Finding the biaxial strain in the (110) plane that gives Sr2ZrTi2SnPb2O12 (I4mm) a target volume per atom

Using PBEsol in VASP 6.6.1, we seek the biaxial strain in the (110) plane for which the volume per atom of Sr2ZrTi2SnPb2O12 (I4mm) comes to 12.816 Å³, allowing a tolerance of 0.030 Å³. Only the settings -3, -2, -1 and 0 % were available for the calculations, and any answer must be drawn from them.

A first calculation at 0 % gives 12.996 Å³. The value so far was too high. Because stretching a crystal usually gives it more volume, the next run used -2 %, which gave 12.659 Å³.

A straight line through the last two runs reaches the target at about -1.1 %. The nearest available setting is -1 %, which gives 12.829 Å³. That is close enough to the target of 12.816 Å³, and the search is complete after three runs.